## Tuning the mean nearest-neighbour distance of HfTi3Si3Ge (Pm) by share of Ti replaced by Zr

To find the share of Ti replaced by Zr at which HfTi3Si3Ge (Pm) had a mean nearest-neighbour distance of 2.597 Å, within 0.004 Å, a series of PBE calculations was run in the unnamed code. The calculations were restricted to the settings 0, 33.3, 66.7 and 100 %, and no other values were accessible.

A first run was made at 33.3 % and gave 2.574 Å.

The value was too low. Since one run alone did not show which way to go, a second run followed at 0 %, giving 2.539 Å.

A linear estimate from the last two runs put the target at about 55 %, so the next run was made at the nearest available setting, 66.7 %. It gave 2.599 Å.

This met the target within the tolerance, which concluded the search.